We search 13 films with (11-20) faces for an electron affinity of 2.213 eV, within 0.070 eV. Candidates are calculated one by one with HSE06@PBE in GPAW 26.7.0. The structures were relaxed beforehand with PBEsol.

Earlier calculations give the band gap of each candidate:

| candidate | crystal structure | film | band gap (eV) |
|---|---|---|---|
| K4HgP2(11-20) | R-3m | 8.4 Å | 0.95 |
| AlIn2Sb3(11-20) | P3m1 | 6.8 Å | 0.57 |
| AgBiS2(11-20) | R-3m | 8.0 Å | 1.46 |
| CaCdF4(11-20) | R-3m | 7.6 Å | 6.14 |
| Ge2TeS(11-20) | R3m | 6.0 Å | 1.02 |
| MgZnTe2(11-20) | P3m1 | 4.4 Å | 3.61 |
| ZnCd2Te2S(11-20) | P3m1 | 6.5 Å | 2.37 |
| CdTe(11-20) | wurtzite | 11.5 Å | 2.21 |
| AlIn3P4(11-20) | P3m1 | 8.1 Å | 2.44 |
| Cs2SnF6(11-20) | P-3m1 | 12.6 Å | 7.54 |
| Ga2AsP(11-20) | P3m1 | 9.8 Å | 1.97 |
| CsKBr2(11-20) | P-3m1 | 9.4 Å | 5.15 |
| CdPbSeS(11-20) | R3m | 8.0 Å | 2.22 |

Earlier results for films with (11-20) faces link the two properties: a larger band gap usually means a smaller electron affinity. We use this to choose.

1. CaCdF4(11-20) is tried first. Its electron affinity is 2.557 eV.
2. We need to come down, so we choose Cs2SnF6(11-20), whose band gap is larger, at 7.54 eV. This gives 2.251 eV.

The target was 2.213 eV, and this crystal meets it. We stop after two runs.